## A search through crystals of four elements for a wanted value of minimum direct gap

Calculations with PBEsol in VASP, one candidate at a time, are used to find which of 9 crystals of four elements has a minimum direct gap of 0.42 eV, within 0.09 eV.

The table below lists the candidates with their mean atomic mass, which is already known.

```
candidate    structure  mean atomic mass (u)
AlBBiAs            R3m                    80
TiRuBi2O6          R-3                    66
Sr2ZrSnO6        Fm-3m                    48
Ba3HfGeO7         I4mm                    65
Ba2HgB2O6         R-3m                    54
Mg3TeSeS          Imm2                    52
NaScZr2O6       P4/mmm                    35
Cs2Sn2BrCl5       Cmmm                    76
AuSbP2O7            C2                    45
```

Earlier calculations on crystals of four elements show that the minimum direct gap mostly decreases as the mean atomic mass increases. This rule, which we apply only to crystals of four elements, guides the choice.

We start with Sr2ZrSnO6. The calculation gives 4.13 eV. We are above the target, so we move to AlBBiAs, with a higher mean atomic mass of 80 u. Its result is 0.26 eV. A straight line through the last two results puts the target at a mean atomic mass of about 79 u. Of the remaining crystals, Cs2Sn2BrCl5 comes nearest (76 u), and it gives 0.48 eV. This is the crystal we were looking for, so the search ends after three runs.